# Si5Pb3 (Pmm2): finding the strain along [100] under uniaxial stress that gives the wanted mean nearest-neighbour distance

I wanted the strain along [100] under uniaxial stress at which Si5Pb3 (Pmm2) has a mean nearest-neighbour distance of 2.4786 Å, to within 0.0006 Å. To find it, I ran PBEsol in the unnamed plane-wave code. The only settings available for runs are -1, -0.5, 0, +0.5 and +1 %.

The first run, at +0.5 %, gives 2.4871 Å. The result so far is too high. Since stretching a crystal usually moves its atoms apart, I moved to -0.5 %, which gives 2.4812 Å. A straight line through the last two runs reaches the target at about -0.94 %. The nearest setting available is -1 %, which gives 2.4783 Å. This meets the target of 2.4786 Å within the tolerance, and I stopped after three runs.